The question is which of 12 crystals that contain aluminium has an effective hole mass of 1.7 mₑ, within 0.1 mₑ. The effective hole mass is calculated one candidate at a time with PBEsol in the unnamed code. Earlier calculations provide one band gap per candidate. The table lists these values.

| candidate | structure | band gap (eV) |
|---|---|---|
| TiAl2O5 | Cmcm | 3.02 |
| AlInO3 | R-3c | 2.12 |
| AlGa2In3P6 | Cm | 1.10 |
| LaAl2BiO6 | P-3m1 | 2.13 |
| AlGaInN3 | P6_3mc | 0.91 |
| Al2GaN3 | P6_3mc | 3.14 |
| Y6AlGaN8 | C2/m | 0.43 |
| NaAlS2 | I-42d | 3.51 |
| Al4As3P | P-43m | 1.23 |
| InAlSb2 | I-42d | 0.55 |
| ScAl3Ga4O12 | P1 | 3.12 |
| AlIn5As3P3 | P3m1 | 0.31 |

Within crystals that contain aluminium, the band gaps and effective hole masses from earlier results mostly rise together. A larger band gap thus points to a larger effective hole mass. This guides which candidate is tried next.

The search begins with Y6AlGaN8, which gives an effective hole mass of 0.5 mₑ. This is too low. A crystal with a larger band gap is next: AlInO3, with 2.12 eV. It gives 1.7 mₑ. This crystal meets the requirement. The search ends after two runs.